Finding a target density among crystals of space group P2_1/c

Goal: among 10 crystals of space group P2_1/c, find one with a density of 7.784 g/cm³ within 0.300 g/cm³. Each candidate is calculated in turn with PET-OMat-S using UPET 0.3.1.

For guidance, the known mean atomic mass of each candidate appears in the following table.

| candidate | mean atomic mass (u) |
|---|---|
| RhAs2 | 84 |
| SrVN2 | 42 |
| CoP2 | 40 |
| SnSe2O6 | 41 |
| CoAs2 | 70 |
| Pb2O3 | 92 |
| IrAs2 | 114 |
| K2SnI6 | 106 |
| IrBi2 | 203 |
| NiPtGe2 | 100 |

Earlier results for crystals of space group P2_1/c show that those with a higher mean atomic mass mostly have a higher density. This guides the choice.

Starting with IrAs2 gives 10.484 g/cm³. Since the result exceeds the target, CoAs2 follows, with a lower mean atomic mass of 70 u, and yields 7.377 g/cm³. Linear estimate: a mean atomic mass near 76 u. The closest remaining candidate is RhAs2 at 84 u, which yields 7.825 g/cm³. This crystal is the one sought, matching 7.784 g/cm³. The search ends after three runs.